## Value of biaxial strain in the (0001) plane giving a required elastic constant C11 for InN (wurtzite)

Which biaxial strain in the (0001) plane gives InN (wurtzite) an elastic constant C11 of 206 GPa, within 2 GPa? This is determined with PBEsol in Quantum ESPRESSO 7.5. The settings open to calculation are 0, +1.5, +3 and +4.5 %, and no others.

A first run at +4.5 % yields 180 GPa. Because the first run, at the end of the range, already came out too low, the search moves to the remaining side and continues with +3 %: 193 GPa. A straight line through the last two runs reaches the target at about +1.5 %. The nearest available setting, +1.5 %, gives 205 GPa. This is within the tolerance. The search is complete after three runs.